Using PET-OMat-S in UPET, we calculate the maximum zone-centre phonon frequency without LO shift of 13 crystals that contain vanadium one by one until a value of 346.5 cm⁻¹, within 30.0 cm⁻¹, is found. As a starting point, the table below gives the mean nearest-neighbour distance of each candidate, taken from earlier calculations.

| candidate | structure | mean nearest-neighbour distance (Å) |
|---|---|---|
| V2SnPbH2 | Pmm2 | 2.21 |
| Hf2TiVO8 | P-4m2 | 1.99 |
| Li2VCo3O8 | R3m | 1.83 |
| Ta3VO10 | Amm2 | 1.85 |
| Na6VWO8 | P2 | 2.07 |
| TiVIrMo | F-43m | 2.67 |
| V3Al3As8 | R3 | 2.48 |
| TiV3Mo8 | P-4m2 | 2.73 |
| TaVMo2P4 | Pmm2 | 2.45 |
| VInAsN | R3m | 2.25 |
| Ta4VN5 | P-6m2 | 2.20 |
| TiTaVN3 | Imm2 | 2.11 |
| NbVNi4 | Pmmn | 2.53 |

For crystals that contain vanadium, earlier results indicate that the maximum zone-centre phonon frequency without LO shift is mostly lower when the mean nearest-neighbour distance is larger. The search makes use of this.

1. Starting with Ta4VN5, we obtain a maximum zone-centre phonon frequency without LO shift of 614.2 cm⁻¹.
2. Since the result is too high, the next candidate should have a larger mean nearest-neighbour distance. We choose NbVNi4, with 2.53 Å, and obtain 314.4 cm⁻¹.
3. A linear estimate from the last two results places the target near a mean nearest-neighbour distance of 2.49 Å. The closest remaining candidate is V3Al3As8 (2.48 Å), which yields 346.5 cm⁻¹.

This crystal matches the target of 346.5 cm⁻¹ within the tolerance and is the one that was looked for.